To identify which of 8 crystals of three elements had a mean nearest-neighbour distance of 2.779 Å within 0.030 Å, the candidates were calculated individually with AM05+SOC in VASP. The candidates are listed below together with their mean atomic mass, which was known in advance.

```
candidate,mean atomic mass (u)
AlIn3N4 (P-43m),53
Al2PtRu (P4/mmm),88
MgCuSn (half-Heusler),69
Al2PtW (P4/mmm),108
AlB3N4 (P-43m),14
MgAgSn (half-Heusler),84
MgAuSn (half-Heusler),113
GaInAs2 (P-4m2),84
```

In earlier results for crystals of three elements, crystals whose mean atomic mass was higher mostly also had a larger mean nearest-neighbour distance. Candidates were chosen with this in mind.

1. The first candidate was MgCuSn, whose mean nearest-neighbour distance came out as 2.667 Å.
2. As the value fell short of the target, the next candidate was MgAgSn, whose mean atomic mass was higher at 84 u. The result was 2.792 Å.

This crystal matched the target of 2.779 Å, and the search ended after two runs.